## Searching crystals that contain mercury for a chosen elastic constant C11

Among 9 crystals that contain mercury, one with an elastic constant C11 of 200.77 GPa within 1.00 GPa is the goal. We compute the elastic constant C11 candidate by candidate with PBEsol in the unnamed code. Earlier calculations supply the volume per atom for all candidates, and the table below lists them.

| candidate | volume per atom (Å³) |
|---|---|
| MgHgTe2 (P3m1) | 34.0 |
| Mg2CdHgTe4 (P3m1) | 33.9 |
| Ba2FeHgS4 (P4/mmm) | 27.3 |
| Zn2Hg2TeSe2S (P3m1) | 25.9 |
| Ca3HgO4 (P4/mmm) | 13.7 |
| Hg2SeS (P3m1) | 27.1 |
| Hg4TeSe3 (P3m1) | 30.2 |
| Cd2Hg2Te3Se (P3m1) | 32.9 |
| GaCuHg2Te4 (I-4) | 30.3 |

Among crystals that contain mercury, a larger volume per atom mostly goes with a lower elastic constant C11, as earlier results show. The search uses this to pick candidates. First in line is MgHgTe2, with a calculated elastic constant C11 of 57.07 GPa. Too low, so we pick a crystal with a smaller volume per atom. The choice is Zn2Hg2TeSe2S, at 25.9 Å³, which gives 75.36 GPa. Since the value is too low, the search moves to Ca3HgO4, whose volume per atom is smaller at 13.7 Å³. Its result is 201.46 GPa. This crystal fits the target of 200.77 GPa, and the search concludes after three runs in total.